## Which of the crystals of space group R3m reaches the wanted mean nearest-neighbour distance?

The goal is a mean nearest-neighbour distance of 2.3007 Å, within 0.0200 Å, among 9 crystals of space group R3m. We calculate candidates one by one with SevenNet-l3i5 in SevenNet.

The following table gives the mean atomic mass, known in advance, for each candidate.

| candidate | mean atomic mass (u) |
|---|---|
| Lu2YAlN4 | 65 |
| Zr2GaNi8Ag | 69 |
| TiCrCoNiSb2 | 77 |
| CaZrPd2Sn2 | 97 |
| AlCdAuO4 | 57 |
| Si2GeC | 35 |
| Zn4HgTe2Se3 | 95 |
| TiAgS2 | 55 |
| AlCdSbSe | 85 |

Among crystals of space group R3m, a higher mean atomic mass mostly goes with a larger mean nearest-neighbour distance, according to earlier results. This guides which candidate we try.

We start with AlCdSbSe, which gives 2.5859 Å. We need a lower result, so we take Lu2YAlN4, with a lower mean atomic mass of 65 u. The calculation gives 2.3013 Å. That makes this crystal the one we want, and we stop here.